The aim is to find the share of Se replaced by S at which the mean nearest-neighbour distance of CdSe (zinc blende) equals 2.5809 Å to within 0.0060 Å. Calculations were performed with PET-MAD-S 1.6 in UPET 0.3.1. Calculations are available only at 0, 25, 50, 75 and 100 %.

The first run, at 75 %, gives 2.5622 Å. Since the result falls short of the target and one run does not indicate the direction, a second calculation was made at 100 %. It yields 2.5444 Å. A linear estimate based on the last two runs gives about 49 %. Of the available settings, 50 % is closest. It yields 2.5797 Å. The deviation from the target of 2.5809 Å is within the tolerance, and the search ends after three runs.

All runs are summarized in the table below, in the sequence in which they were carried out.

| share replaced (%) | mean nearest-neighbour distance (Å) |
|---|---|
| 75 | 2.5622 |
| 100 | 2.5444 |
| 50 | 2.5797 |